## Crystals of three elements screened for density

The question is which of 13 crystals of three elements has a density of 4.05 g/cm³, within 0.20 g/cm³. I calculated the density for one candidate at a time, with PBE in VASP.

The candidates and their known mean atomic mass:

```
candidate         mean atomic mass (u)
HfB3N (R-3m)                      45.0
ScSi4O (P6/mmm)                   28.9
Li4TaO (P6/mmm)                   37.5
Ga2AsP (P3m1)                     61.3
ZrTa2N4 (P4/mmm)                  72.7
Mg5ZnO6 (P-3m1)                   23.6
KPrBr4 (P1)                       83.3
Al3BN2 (P4/mmm)                   20.0
Sn3Te2O (R-3m)                   104.6
Be3CdS4 (P-43m)                   33.5
LiTmH4 (Immm)                     30.0
Li2ZnO2 (Cm)                      22.3
PdPt2Se6 (P-3m1)                 107.8
```

Earlier results for crystals of three elements show that those with a higher mean atomic mass mostly have a higher density. I used that to choose among the candidates.

I started with LiTmH4, which gives 5.88 g/cm³. Too high, so I picked Li2ZnO2, whose mean atomic mass is lower at 22.3 u. Its result is 3.25 g/cm³. A straight line through the last two points suggests a mean atomic mass of about 24.6 u. So I took Mg5ZnO6, at 23.6 u, the closest remaining match. That gives 4.06 g/cm³. That matches the target of 4.05 g/cm³. The search ends with this crystal, after three runs.